This search looks for the biaxial strain in the (11-20) plane that brings the mean nearest-neighbour distance of Al4InCuS8 (R3m) to 2.326 Å, to within 0.001 Å, using PBE in VASP. Because runs can only be performed at -1.5, -1, -0.5 and 0 %, the question comes down to choosing among these settings.

A first calculation at 0 % yields 2.345 Å. So far the result is too high. Physics offers a guide here: stretching a crystal usually moves its atoms apart. Following that hint, the next run uses -0.5 % and yields 2.339 Å. A linear estimate from the last two runs points to roughly -1.58 %, so the next run uses the nearest available setting, -1.5 %, and yields 2.327 Å. The run at -1.5 % gives 2.327 Å, close enough to 2.326 Å. The search is complete.